Among 11 crystals that contain nickel, we look for one with a Debye temperature of 324.66 K within 10.00 K. The Debye temperature is calculated for one candidate at a time with PBEsol in VASP.

The candidates and their known mean atomic masses are listed below.

```
candidate              mean atomic mass (u)
Mg2Ni3B (R-3m)                         39.2
LiNi2Si (Heusler)                      38.1
CoNiCu (I4mm)                          60.4
Zn3Ni (Cu3Au type)                     63.7
NiPd (P-3m1)                           82.6
InNi2Au (P4/mmm)                      107.3
Ni7Au (Fm-3m)                          76.0
TaAl3Ni2 (P4/mmm)                      63.2
Al3Fe2Ni (P-3m1)                       41.9
FeNiPt (P3m1)                         103.2
LuNiSb (half-Heusler)                 118.5
```

Earlier results are available for crystals that contain nickel. They show that the Debye temperature mostly falls as the mean atomic mass rises, so a higher mean atomic mass points to a lower Debye temperature. This guides the selection.

1. The first candidate is Ni7Au, with a Debye temperature of 420.35 K.
2. The result is above the target. A higher mean atomic mass is chosen next: InNi2Au, with 107.3 u, which gives 317.92 K.

The crystal therefore meets the target. No further candidates were examined.